# Selection of films with (010) faces by ionisation energy

Among 14 films with (010) faces, a crystal with an ionisation energy of 7.0 eV within 0.1 eV is sought. The ionisation energy is obtained for one candidate after another from rSCAN calculations in VASP. Prior to these calculations, all structures were relaxed with PBEsol.

Earlier calculations provide the band gap for each candidate. These values are given in the following table.

```
candidate,crystal structure,film,band gap (eV)
Al4GaAs5(010),Imm2,10.1 Å,1.06
TaVO5(010),P2_1/m,3.7 Å,2.10
HfO2(010),P2_1/c,10.3 Å,2.19
CsInTe3(010),P2_1/c,19.9 Å,1.38
Sb4Te3Se3(010),C2/m,8.3 Å,1.03
BiSbSe3(010),Cc,14.9 Å,0.86
Bi2O3(010),P2_1/c,8.1 Å,2.75
Ge5Te3S2(010),Cm,8.0 Å,0.88
HgPb3Te3Se(010),Amm2,12.1 Å,1.14
Na2SO4(010),Fddd,9.8 Å,5.17
Sc2AlIn3N6(010),–,"10 Å, N at the surface",0.64
ZnCd3Se4(010),Cm,6.3 Å,2.25
CsRbCu2O4(010),Amm2,7.6 Å,0.58
AgBi2S3Br(010),P2_1/m,10.0 Å,1.35
```

The selection relies on a trend seen in earlier results for films with (010) faces: those with a larger band gap mostly have a higher ionisation energy.

1. The search begins with Bi2O3(010). Its ionisation energy is calculated as 5.3 eV.
2. Since the result falls short of the target, the next candidate should have a larger band gap. This is Na2SO4(010) (5.17 eV), which gives 7.0 eV.

This is the crystal that was sought, and the search ends.